Suppose we want the lattice parameter c of NbNO (I4_1md) to be 10.227 Å, give or take 0.030 Å. What pressure is needed? Calculations with PBE, using VASP, will tell us. We are limited to a fixed set of settings here, namely 0, 4, 8 and 16 GPa, so no other values can be chosen.

At 16 GPa, the first run comes out at 9.723 Å. At the moment the value is too low. It helps to recall that pressure usually shortens the lattice parameters. Following this, we choose 4 GPa, and the result is 10.213 Å. This is near enough to 10.227 Å, so we stop after two runs.